Calculations with Tersoff in LAMMPS were used to find the pressure that brings the lattice parameter a of Ge (diamond) to 5.6475 Å within 0.0050 Å. The computed settings are restricted to 0, 1, 2 and 4 GPa.

At 1 GPa, the first calculation yields 5.6326 Å. It is known that pressure usually shortens the lattice parameters. As the value so far is too low, the next run used 0 GPa and yielded 5.6568 Å. Neither 0 GPa nor 1 GPa, which are neighbouring settings, gives a result within the tolerance of the target, although the target of 5.6475 Å lies between their results. The closer of the two is 0 GPa, at 5.6568 Å. The target would be reached at about 0.4 GPa on a straight line between them.